To find a crystal with a maximum zone-centre phonon frequency without LO shift of 173.75 cm⁻¹ (within 20.00 cm⁻¹) among 14 crystals of space group R3m, I ran SevenNet-l3i5 calculations in SevenNet 0.13.0, one candidate after another.

Here are the mean nearest-neighbour distances of the candidates, as known from previous calculations:

```
candidate   mean nearest-neighbour distance (Å)
Ge2SnPb                                   2.691
CaZrCu2Sn2                                2.699
Ti2Ta5SiC6                                2.233
MgRuN2                                    1.931
MgZnSe2                                   2.512
Tl3BiSe3                                  2.908
Al5As2P3                                  2.396
InGaZnO4                                  2.010
LiSbSO                                    2.400
Na2V2S3O3                                 2.143
BeGeAs2                                   2.320
AlInSbN                                   2.170
Mg3GaInO6                                 1.994
AlAgAu                                    2.665
```

For crystals of space group R3m, previous results suggest that where the mean nearest-neighbour distance is larger, the maximum zone-centre phonon frequency without LO shift is mostly lower. I let that guide the search.

For MgZnSe2, the first candidate, the maximum zone-centre phonon frequency without LO shift came out as 276.19 cm⁻¹. Too high, so I moved to a crystal with a larger mean nearest-neighbour distance, namely AlAgAu (2.665 Å), which gave 301.00 cm⁻¹. The value for AlAgAu moved away from the target rather than towards it, a sign that the mean nearest-neighbour distance alone doesn't decide things. Since the result is above the target, I picked Tl3BiSe3, whose mean nearest-neighbour distance is larger, at 2.908 Å. It came out at 173.47 cm⁻¹. So this is the crystal in question, and the search ended after three runs.